At which share of Si replaced by P does the lattice parameter a of Si (diamond) reach 5.435 Å, within 0.001 Å? Calculations with PBEsol in VASP answer this. The available settings are limited to 0, 1.85, 3.12 and 6.25 %.

A first calculation at 6.25 % yields 5.409 Å. The first run used an end setting. Its result is too low. So the remaining candidates all lie on one side. The run at 3.12 % comes next. It yields 5.419 Å. The value moved the right way but is still short of the target. Going on to 1.85 % gives 5.428 Å. A straight line through the last two runs reaches the target near 0.9 %. The nearest available setting is 0 %, which gives 5.435 Å. This lies within the tolerance. The search ends after four runs.

The runs, in the order in which they were made, are as follows.

| share replaced (%) | a (Å) |
|---|---|
| 6.25 | 5.409 |
| 3.12 | 5.419 |
| 1.85 | 5.428 |
| 0 | 5.435 |